Which of the single layers has the electron affinity I was after

Which of 14 single layers has an electron affinity of 3.712 eV, within 0.100 eV? I worked through them one at a time with PBEsol+D3(BJ) calculations in GPAW. All geometries had been relaxed with PBE+D3(BJ) before I ran these calculations.

Here is the band gap for each candidate, taken from earlier calculations:

| candidate | band gap (eV) |
|---|---|
| MgGeBr6 | 1.490 |
| LiBiBr4 | 2.442 |
| Li4I2O | 4.482 |
| ZnPS3 | 2.176 |
| Sb4Se3S3 | 0.530 |
| Sb2Te2O | 0.927 |
| ZnCdCl4 | 4.138 |
| TeO2 | 2.482 |
| As2S3 | 2.154 |
| BiI3 | 2.515 |
| Mg2BrCl3 | 5.782 |
| GeSn2Se6 | 0.312 |
| Bi2Te3 | 1.056 |
| SnSe2 | 0.715 |

Earlier results for single layers suggest that the electron affinity is mostly smaller when the band gap is larger. That guided my choice. For Mg2BrCl3, my first candidate, the electron affinity is 2.379 eV. That is too low. The next candidate has a smaller band gap. It is ZnCdCl4, at 4.138 eV, and it gives 3.765 eV. This crystal is the one I was searching for.